Which of 11 crystals of space group P4/mmm has a maximum zone-centre phonon frequency without LO shift of 601.8 cm⁻¹, within 10.0 cm⁻¹? We calculate the maximum zone-centre phonon frequency without LO shift with PET-OMat-S in UPET, one candidate at a time.

We already know the mean nearest-neighbour distance of each candidate from previous calculations. The values are as follows.

```
candidate   mean nearest-neighbour distance (Å)
Al3Ni5Ge2                                  2.52
TaNbN2                                     2.22
NiHg2                                      2.71
Al5CuWMo                                   2.68
Mg3SnTe2S2                                 2.76
Ti2CN                                      2.14
TiTa2Ru3                                   2.71
TeSeO2                                     2.18
Co9Ni2Pt                                   2.48
TaFeSn2O6                                  2.13
SrLi4Se2I2                                 2.72
```

The choice follows a trend seen in earlier results for crystals of space group P4/mmm. Those with a larger mean nearest-neighbour distance mostly have a lower maximum zone-centre phonon frequency without LO shift.

First we calculate Al5CuWMo, which gives a maximum zone-centre phonon frequency without LO shift of 381.6 cm⁻¹. That is too low, so we turn to a crystal with a smaller mean nearest-neighbour distance: TaNbN2, with 2.22 Å. It gives 431.8 cm⁻¹. Since the value lies below the target, we move to a smaller mean nearest-neighbour distance and take TaFeSn2O6, at 2.13 Å. It yields 707.6 cm⁻¹. That is too high, so we turn to a crystal with a larger mean nearest-neighbour distance: TeSeO2, with 2.18 Å. It gives 510.6 cm⁻¹. Linear estimate: a mean nearest-neighbour distance of about 2.16 Å. Among the remaining crystals, Ti2CN (2.14 Å) comes nearest, and its result is 608.6 cm⁻¹. This is the crystal we are looking for, so the search stops here.